Which of 12 crystals of space group P4/mmm has an elastic constant C33 of 107.3 GPa, to within 10.0 GPa? To answer this, the elastic constant C33 is calculated candidate by candidate with PET-OMat-S, using UPET 0.3.1.

Values of the mean nearest-neighbour distance from earlier calculations are available for all candidates and are listed below.

| candidate | mean nearest-neighbour distance (Å) |
|---|---|
| ZrMoN2 | 2.229 |
| Ca2SnPI3 | 3.094 |
| ZrWSe4 | 2.758 |
| Ti2AlRh | 2.724 |
| MnAl2W | 2.737 |
| Mn6PtOsN2 | 2.079 |
| In2CuRh | 2.811 |
| Zr2Fe4SnC | 2.553 |
| Cs2LuAuI6 | 3.154 |
| Al3Ni4Cu | 2.485 |
| Hg3SnTe2S2 | 2.913 |
| Fe2Ni9Pt | 2.488 |

Since earlier results for crystals of space group P4/mmm show a lower elastic constant C33 mostly accompanying a larger mean nearest-neighbour distance, this relation serves as a guide in the search.

The first candidate is Ca2SnPI3, for which the elastic constant C33 comes out as 69.7 GPa.

To raise the value toward the target, a crystal with a smaller mean nearest-neighbour distance is chosen next: Hg3SnTe2S2, at 2.913 Å, which gives 47.5 GPa.

For Hg3SnTe2S2 the result departs from the target instead of approaching it, so the mean nearest-neighbour distance cannot be all that matters. The search goes on from here. Since the result lies below the target, we turn to a crystal with a smaller mean nearest-neighbour distance, namely ZrWSe4 at 2.758 Å. It gives 175.2 GPa.

By a straight line through the last two results, the target lies near a mean nearest-neighbour distance of 2.840 Å. In2CuRh comes closest among the rest (2.811 Å) and gives 113.7 GPa.

Since the value falls inside the tolerance, the search ends here with this crystal as the one sought.